This brief records a search for the pressure that brings the volume per atom of ZrGeO4 (I-4m2) to 12.05 Å³, to within 0.03 Å³, using PBEsol as implemented in VASP 6.6.1. The admissible settings are limited to 0, 2, 4, 6 and 8 GPa.

The search begins at 0 GPa, which gives 12.46 Å³. At this stage the result is too high. It is known that pressure lowers the volume per atom. The search therefore moves to 2 GPa, where the value is 12.32 Å³.

A straight line through the last two runs reaches the target at about 5.9 GPa. The nearest available setting, 6 GPa, gives 12.07 Å³. The search is complete after three runs: 6 GPa gives 12.07 Å³, meeting the target.